Finding the pressure that gives NaInCl4 (R-3m) a chosen lattice parameter a

We want the lattice parameter a of NaInCl4 (R-3m) to come to 4.893 Å, within 0.005 Å, and ask which pressure achieves this. The answer comes from PBE+D3(BJ) calculations in CP2K 2026.2. Only the settings 0, 1.5, 3 and 4.5 GPa are open to calculation, and no values in between can be tried.

We begin at 0 GPa and obtain 4.943 Å.

So far the value is too high. Physics gives a clear hint here: pressure usually shortens the lattice parameters. Following that hint, we move to 1.5 GPa and obtain 4.893 Å. This meets the tolerance, and no further runs are needed.